We look for a crystal with a maximum zone-centre phonon frequency without LO shift of 712.0 cm⁻¹ within 20.0 cm⁻¹ among 14 crystals of three elements. Each candidate gets its own PET-OMat-S calculation in UPET. Earlier calculations give the bulk modulus of each candidate, as the following table lists.

| candidate | structure | bulk modulus (GPa) |
|---|---|---|
| Al6SbAs5 | P3m1 | 63.16 |
| LiLaNi | P-62m | 44.63 |
| TaNbC2 | Pmm2 | 269.80 |
| NiPdGe4 | R-3m | 93.95 |
| Li2NdSm | Heusler | 26.15 |
| In4SbP3 | P3m1 | 49.33 |
| ZrHf5N6 | P2/m | 250.40 |
| Zn2TeSe | R-3m | 66.90 |
| MgMnTe2 | R3m | 37.03 |
| InB2N3 | P3m1 | 211.63 |
| Ti6BC3 | Amm2 | 189.01 |
| V3CN2 | C2/m | 293.85 |
| ScAlN2 | P4/mmm | 209.24 |
| Ni3PdGe4 | Pm | 129.17 |

Among crystals of three elements, a higher bulk modulus mostly goes with a higher maximum zone-centre phonon frequency without LO shift, according to earlier results. This guides our choice of candidates.

TaNbC2 comes first. Its maximum zone-centre phonon frequency without LO shift is 546.6 cm⁻¹. Too low, so we turn to a higher bulk modulus and pick V3CN2 (293.85 GPa). The result is 693.1 cm⁻¹. The result satisfies the target 712.0 cm⁻¹, so the search ends here. It takes two runs.